# Which of the crystals of the WC type has the elastic constant C33 we want

The question is which of 13 crystals of the WC type reaches an elastic constant C33 of 305.3 GPa, give or take 30.0 GPa. Each candidate gets its own MACE-MPA-0 calculation in MACE. For each candidate, the formation energy is already known from earlier calculations, as shown in the table.

| candidate | formation energy (eV/atom) |
|---|---|
| MoC | -0.08 |
| CoAg | 0.45 |
| CaEu | 0.00 |
| WN | -0.26 |
| FePd | 0.00 |
| CrC | 0.05 |
| WP | -0.33 |
| MoP | -0.67 |
| TaCu | 0.28 |
| NbCu | 0.31 |
| NbP | -1.01 |
| WC | -0.12 |
| NiPd | 0.09 |

Looking at earlier results for crystals of the WC type, we see that a higher formation energy usually comes with a lower elastic constant C33. That tells us where to look.

The first candidate is WP, which gives 611.4 GPa. Too high. Next is NiPd, whose formation energy is higher at 0.09 eV/atom, and it gives 301.7 GPa. That's within the tolerance of the target, so we have found our crystal.